The aim is to find the biaxial strain in the (0001) plane at which the density of Fe2Ni (CdI2 type) reaches 8.079 g/cm³, within 0.020 g/cm³. This is determined by calculations with PBE in VASP. The admissible settings for a run are limited to -2, -1, 0, +1 and +2 %.

A first calculation at +2 % gives a value of 7.971 g/cm³. At this stage the result was too low. It is known that stretching a crystal usually lowers its density. Accordingly, the search moved to 0 %, where the calculated value was 8.192 g/cm³. The straight line through the two most recent points crosses the target at about +1.0 %. A run at +1 %, the nearest available setting, gives 8.077 g/cm³. This result lies within the tolerance, and the search ended.